Among 10 crystals of space group Cmmm that contain ruthenium, one is to be found whose degree of spin polarisation near the Fermi level equals 9.1 % within a tolerance of 1.0 %. The candidates are calculated one after another, with PBE in VASP. The table below lists the mean nearest-neighbour distance of the candidates, taken from earlier calculations.

```
candidate   mean nearest-neighbour distance (Å)
RuOs                                       2.68
PtRuO4                                     1.98
NiRu                                       2.56
NbRuO4                                     2.01
TaRuO4                                     2.01
Al2CoCuRu2                                 2.53
Ga3Ru5                                     2.61
Co3Ru                                      2.54
CoRu7                                      2.61
CoNi2Ru                                    2.51
```

Among crystals of space group Cmmm that contain ruthenium, a larger mean nearest-neighbour distance has mostly been found to go with a lower degree of spin polarisation near the Fermi level. The choice of candidates is guided accordingly.

The search is begun with Co3Ru, for which 28.4 % is obtained. The value lies above the target. A candidate with a larger mean nearest-neighbour distance is therefore needed, and RuOs, with 2.68 Å, is calculated, giving 10.0 %. The search is concluded here, as this crystal gives the required value.